The task is to find, among 11 crystals that contain magnesium, a crystal whose elastic constant C12 is 39.04 GPa to within 1.00 GPa. I run vdW-DF-cx calculations in SIESTA for one candidate after another. The table shows the formation energy of the candidates, taken from earlier calculations.

```
candidate              formation energy (eV/atom)
Mg2Si (antifluorite)                       -0.164
Mg2Pb (antifluorite)                       -0.062
CaMgGe (half-Heusler)                      -0.557
Mg2PI (R3m)                                -0.748
LiMgSb (half-Heusler)                      -0.374
MgSe (wurtzite)                            -1.300
Na2MgHg (P6_3/mmc)                         -0.195
Mg2Sn (antifluorite)                       -0.209
MgZnSe2 (R-3m)                             -0.904
MgHgS2 (R3m)                               -0.959
MgHgSe2 (R-3m)                             -0.757
```

I choose the next candidate using a trend from earlier results: in crystals that contain magnesium, a higher formation energy mostly comes with a lower elastic constant C12. My first calculation is for Mg2Pb, and it gives 27.18 GPa. Since the value is too low, I choose a crystal with a lower formation energy, namely LiMgSb at -0.374 eV/atom. Its result is 36.19 GPa. Fitting a straight line through the two latest results, I estimate a formation energy of about -0.473 eV/atom. No remaining crystal is closer than CaMgGe, with -0.557 eV/atom, which gives 14.70 GPa. For CaMgGe the result went against the rule of thumb and away from the target. This tells me that more than the formation energy matters, and I go on with the search. Since the value is too low, I choose a crystal with a lower formation energy, namely MgSe at -1.300 eV/atom. Its result is 39.49 GPa. This crystal meets the requirement, so no further candidates need to be checked.